Screening crystals with the antifluorite structure for density of states near the Fermi level

Problem: find one of 11 crystals with the antifluorite structure with a density of states near the Fermi level of 1.066 states/eV per atom, allowing 0.020 states/eV per atom. Calculations use PW91 in FLEUR MaX-R8.1, one candidate at a time. The crystal structures were relaxed beforehand with PBEsol.

The table lists the known mean atomic mass of every candidate.

| candidate | mean atomic mass (u) |
|---|---|
| Al2Au | 84 |
| Ga2Cu | 68 |
| Ni2P | 49 |
| Mg2Sb | 57 |
| Ga2Au | 112 |
| Mg2Cd | 54 |
| Ir2P | 138 |
| Al2Pt | 83 |
| Rh2P | 79 |
| In2Au | 142 |
| Fe2P | 48 |

Earlier results for crystals with the antifluorite structure show that those with a higher mean atomic mass mostly have a lower density of states near the Fermi level. This guides the choice of the next candidate.

For Ga2Au, the first candidate, the calculation gives 0.310 states/eV per atom. The result is below target, so a lower mean atomic mass is called for. Fe2P has 48 u and comes out at 1.060 states/eV per atom. This is the required crystal. The search took two runs.